Determination of the share of Sr replaced by Ba at which Sr2ZrO4 (I4/mmm) attains a specified density

A value of the share of Sr replaced by Ba is sought for which Sr2ZrO4 (I4/mmm) has a density of 4.9 g/cm³, within 0.1 g/cm³. The density is calculated with SevenNet-0 using SevenNet 0.13.0. No settings other than 0, 25, 50, 75 and 100 % are available for runs.

The first run, at 75 %, gives 5.6 g/cm³. As the result is too high and a single run does not indicate the direction, a second calculation is performed at 25 %, yielding 5.2 g/cm³.

The result moved toward the target without reaching it. Continuing to 0 % gives 4.9 g/cm³. The tolerance is met, and no further runs are needed. In all, three runs were made.